Problem: at which strain along [100] under uniaxial stress does the volume per atom of Al2Cu2TeSe3 (C2) reach 23.728 Å³, to within 0.009 Å³? We answer this with PBE calculations in VASP 6.6.1. Keep in mind that calculations are available only at -0.8, 0, +0.8 and +1.6 %, so the answer has to be one of these settings.

The first run, at 0 %, gives 23.661 Å³.

So far the result is too low. Recall that stretching a crystal usually gives it more volume. Following that, we try +0.8 % next and obtain 23.723 Å³. That is close enough to the target of 23.728 Å³, and the search ends after two runs.